The minimum direct gap across crystals that contain magnesium and the search for a chosen value

Among 12 crystals that contain magnesium, the search is for a crystal with a minimum direct gap of 4.06 eV, within 0.20 eV, and the candidates are taken one by one and calculated with GLLB-SC using GPAW 26.7.0. The calculations start from crystal structures that had already been relaxed with r2SCAN. The mean atomic mass of each candidate is already known and is listed in the table below.

| candidate | mean atomic mass (u) |
|---|---|
| Mg3Zn3Cd2Te8 (Cmm2) | 94.67 |
| Sr2MgWO6 (I4/m) | 47.94 |
| MgZn5Se2S4 (P3m1) | 53.12 |
| SrMg2AsP (P3m1) | 48.43 |
| MgSe (zinc blende) | 51.64 |
| Mg5ZnO6 (P31m) | 23.57 |
| MgCd2S3 (Imm2) | 57.55 |
| CsMgCl3 (P6_3/mmc) | 52.71 |
| MgCdHgSe3 (P3m1) | 95.70 |
| MgCd3Te2Se2 (P3m1) | 96.83 |
| Mg3Zn3Cd2S8 (Cmm2) | 46.90 |
| Mg5ZnS6 (C2/m) | 31.61 |

Earlier results for crystals that contain magnesium show that those with a higher mean atomic mass mostly have a smaller minimum direct gap, and this trend guides the choice of candidates.

Starting with MgCd2S3, the calculation gives a minimum direct gap of 3.35 eV.

With the value too low, the next choice is SrMg2AsP, which has a lower mean atomic mass of 48.43 u and gives 3.41 eV.

The result lies below the target, so the next candidate should have a lower mean atomic mass. This is Mg3Zn3Cd2S8, whose mean atomic mass is 46.90 u, and it yields 3.93 eV.

With this result, the crystal in question is identified as the one that was sought, after three runs in total.